The task is to find, among 10 films with (110) faces that contain bismuth, a crystal whose electron affinity is 3.77 eV within 0.04 eV. Each candidate is calculated in turn with PBEsol, using VASP.

The mean nearest-neighbour distance of every candidate is already known from earlier calculations. The table lists these values.

```
candidate       crystal structure                     film  mean nearest-neighbour distance (Å)
Ga2BiAs(110)                    –   9 Å, As at the surface                                 2.56
LaNiBi(110)          half-Heusler                   11.7 Å                                 2.70
GaBi(110)             zinc blende                    4.5 Å                                 2.71
In2BiP(110)                     –   8 Å, Bi at the surface                                 2.59
ZrCoBi(110)          half-Heusler                    4.3 Å                                 2.42
TiCoBi(110)          half-Heusler                    8.4 Å                                 2.40
BiVO4(110)               I4_1/amd                    7.7 Å                                 1.82
Ga2BiSb(110)                    –   9 Å, Sb at the surface                                 2.68
In5Bi2Sb3(110)                  –  12 Å, Bi at the surface                                 2.82
InBi(110)             zinc blende                    4.8 Å                                 2.88
```

Earlier results hold a useful trend for films with (110) faces that contain bismuth. Their electron affinities mostly fall as their mean nearest-neighbour distances rise, so a larger mean nearest-neighbour distance points to a smaller electron affinity, and this guides the choice.

We start with TiCoBi(110) and obtain 4.01 eV.

Too high, so we move to a larger mean nearest-neighbour distance. For Ga2BiAs(110), with 2.56 Å, the result is 4.50 eV.

For Ga2BiAs(110), the result lies further from the target than before. This shows that the mean nearest-neighbour distance does not determine everything. To bring the value down, InBi(110) is next, as its mean nearest-neighbour distance is larger (2.88 Å). The result is 3.69 eV.

The linear estimate from the last two results places the target near a mean nearest-neighbour distance of 2.85 Å. The closest candidate left is In5Bi2Sb3(110) (2.82 Å), which yields 3.72 eV.

The value falls short of the target. A crystal with a smaller mean nearest-neighbour distance is next, GaBi(110) with 2.71 Å, and it gives 3.80 eV.

That meets the tolerance. The search ends here after five runs.